Which biaxial strain in the (100) plane puts the volume per atom of HfSeS (P2/m) at 23.76 Å³, within 0.10 Å³? Calculations with MACE-MPA-0+D3(BJ) in MACE settle it. Runs are only available at -3, -1.5, 0, +1.5 and +3 %.

A first run at 0 % gives 22.65 Å³. The value is too low, and since stretching a crystal usually gives it more volume, the next run uses +1.5 %. It gives 23.18 Å³. A straight line through the last two runs reaches the target at about +3.1 %. The nearest available setting is +3 %, which gives 23.70 Å³. 23.70 Å³ at +3 % is close enough to 23.76 Å³. That took three runs.